## Finding the biaxial strain in the (001) plane that gives In4NiAg (I422) a chosen volume per atom

At what biaxial strain in the (001) plane does the volume per atom of In4NiAg (I422) come to 21.16 Å³, within 0.02 Å³? To answer this, we carried out PBE calculations with VASP. Runs could be performed only at -0.5, 0, +0.5 and +1 %.

The first run, at +1 %, gives 21.29 Å³.

Our value is too high. We know that stretching a crystal usually gives it more volume, so the next setting to try is +0.5 %, and it yields 21.17 Å³.

The result falls within the tolerance, which completes the search after two runs.